### Selection of a crystal of prescribed Debye temperature from crystals that contain germanium

We search 13 crystals that contain germanium for one with a Debye temperature of 566.9 K within 20.0 K, calculating Debye temperature with PET-OMAD-S in UPET for one candidate at a time. From earlier calculations, the candidates have the following mean nearest-neighbour distances:

```
candidate,structure,mean nearest-neighbour distance (Å)
GePb2C,Pmn2_1,2.41
Li7Ge2,Cmmm,2.58
Si3Ge3Sn4,Imm2,2.53
AlRu2Ge,P4/mmm,2.58
Si2GeSn,P-4m2,2.47
LiSiGeN3,Cm,1.80
Si4GeC3,P-43m,1.99
Ge4Te3Se,R3m,2.72
ZnCu2GeS4,I-42m,2.27
PtGe2,fluorite,2.60
RuGe,CsCl type,2.60
Ge2TeS,R-3m,2.77
GeSn6C5,Pmm2,2.22
```

Previous results for crystals that contain germanium establish a tendency for the Debye temperature to be lower where the mean nearest-neighbour distance is larger. The search makes use of this. The search starts with Si2GeSn: 334.6 K. The result is too low. Next is a crystal with a smaller mean nearest-neighbour distance: Si4GeC3, with 1.99 Å. It gives 760.9 K. The last two points, taken as linear, give a mean nearest-neighbour distance of about 2.21 Å for the target. The nearest remaining candidate, GeSn6C5 with 2.22 Å, gives 397.1 K. Over three runs, the search yields no match. A mean nearest-neighbour distance between 1.99 Å and 2.22 Å is indicated for the sought crystal by the data obtained and by the search rule. Among the untried candidates, none lies within these bounds. GeSn6C5 gives the closest result, 397.1 K.